Among 9 crystals that contain aluminium, we search for one with an elastic constant C11 of 418.1 GPa, within 9.0 GPa. Candidates are calculated one at a time with SevenNet-l3i5 in SevenNet 0.13.0.

The formation energy of each candidate is known from earlier calculations:

| candidate | structure | formation energy (eV/atom) |
|---|---|---|
| Al2Re | CdI2 type | -0.2923 |
| Al2In4As3N3 | P3m1 | -0.0190 |
| ScAlAs2 | P4/mmm | -0.7199 |
| AlGaHg2O4 | P-3m1 | -1.4603 |
| Al3Cu5 | P-6m2 | -0.1399 |
| AlInO3 | R-3c | -2.1899 |
| NbAlO4 | I4_1/a | -2.6590 |
| AlGaAg2O4 | P-3m1 | -1.5892 |
| Al3BSb3As | R3m | -0.0129 |

Earlier results for crystals that contain aluminium show that those with a higher formation energy mostly have a lower elastic constant C11, which guides the choice.

1. The first candidate is Al2Re, with an elastic constant C11 of 317.9 GPa.
2. Too low, so we move to a lower formation energy: AlGaHg2O4, with -1.4603 eV/atom, gives 227.5 GPa.
3. The result for AlGaHg2O4 moved away from the target, against the rule of thumb, so the formation energy does not decide alone. The search continues. Since the value falls short of the target, NbAlO4 follows, with a lower formation energy (-2.6590 eV/atom) and a result of 417.6 GPa.

The result meets the target of 418.1 GPa within tolerance, and the search ends with this crystal after three runs.